A target effective electron mass among crystals that contain boron

This section looks for a crystal among 12 crystals that contain boron whose effective electron mass is 0.513 mₑ, within 0.010 mₑ. Candidates are calculated one after another with LAK in VASP. The table below lists the band gap of each candidate, taken from earlier calculations.

| candidate | band gap (eV) |
|---|---|
| Al2GaB3N6 (P31m) | 4.928 |
| InBN2 (P3m1) | 1.334 |
| GaB2PN2 (P3m1) | 1.502 |
| AlBAsN (P3m1) | 1.021 |
| GaBP2 (P-4m2) | 1.103 |
| SnPbB2O6 (R-3) | 4.272 |
| AlGa2BN4 (Pm) | 3.667 |
| AlB2PN2 (P3m1) | 0.783 |
| Ga2BP3 (I-4m2) | 1.284 |
| GaIn2BN4 (Pm) | 1.158 |
| AlIn3B2N6 (Cm) | 1.124 |
| B6O (R-3m) | 2.281 |

Among crystals that contain boron, a larger band gap has mostly gone with a larger effective electron mass in earlier results, and the search uses this as a guide.

The search begins with GaB2PN2, which gives 0.444 mₑ. The result falls short of the target. Moving to a larger band gap, the next candidate is B6O (2.281 eV), which gives 0.324 mₑ. This does not fit the rule of thumb: the result for B6O is further from the target, showing that band gap alone does not settle it. The search continues. Since the value is below the target, a candidate with a larger band gap is chosen: SnPbB2O6, at 4.272 eV. Its result is 0.517 mₑ. Here the search is complete. This is the crystal that matches 0.513 mₑ.